Adjustment of the biaxial strain in the (001) plane to reach a chosen volume per atom for TiTa2NbC4 (P2/m)

This workflow searches for the biaxial strain in the (001) plane that brings the volume per atom of TiTa2NbC4 (P2/m) to 10.63 Å³ (tolerance 0.02 Å³). Each run is a PBEsol calculation in VASP 6.6.1. No intermediate settings are available, as runs are limited to -0.75, 0, +0.75 and +1.5 %.

The search begins with a run at 0 %. The result is 10.74 Å³. At this point the result is too high. It is known that stretching a crystal usually gives it more volume, so the search moves to -0.75 %, obtaining 10.63 Å³. With this value inside the tolerance, the workflow finishes.